The task: among 12 films that contain beryllium, find a crystal with an ionisation energy of 7.6 eV, within 0.1 eV. GPAW with HSE06@PBE calculates one candidate after another. A relaxation with PBE precedes these calculations and supplies the structures.

We know the band gap of each candidate from earlier calculations, and the table shows these values.

```
candidate          crystal structure                    film  band gap (eV)
BeTe(11-20)                 wurtzite                  14.0 Å            2.8
LiBeP(100)                    P4/nmm                   7.2 Å            2.2
MgBe3O4(11-20)                  P3m1                   7.2 Å            5.5
Li3Be5Ag2As5(100)                  –  9 Å, Ag at the surface            1.0
ZnBeTeS(11-20)                   R3m                   5.9 Å            2.2
BeCdHgTe3(11-20)                P3m1                   6.7 Å            2.0
ZnBeO2(11-20)                   P3m1                   5.9 Å            4.3
ZnBe3TeSe2S(010)                  Cm                  11.4 Å            2.5
ZnBeSe2(11-20)                  P3m1                   3.9 Å            4.3
CaBe2CS(11-20)                  P3m1                   6.9 Å            2.7
Zn3Be3Se2S4(010)                  Cm                  16.8 Å            3.7
LiBeAs(100)                   P4/nmm                  11.3 Å            1.8
```

To choose among the candidates, the search uses what earlier results show for films that contain beryllium, namely that a larger band gap mostly comes with a higher ionisation energy. Starting with Zn3Be3Se2S4(010), we find an ionisation energy of 6.8 eV. A larger band gap should raise the value, so we try ZnBeO2(11-20) (4.3 eV) and find 7.6 eV. This value meets the target of 7.6 eV, so the search has found its crystal.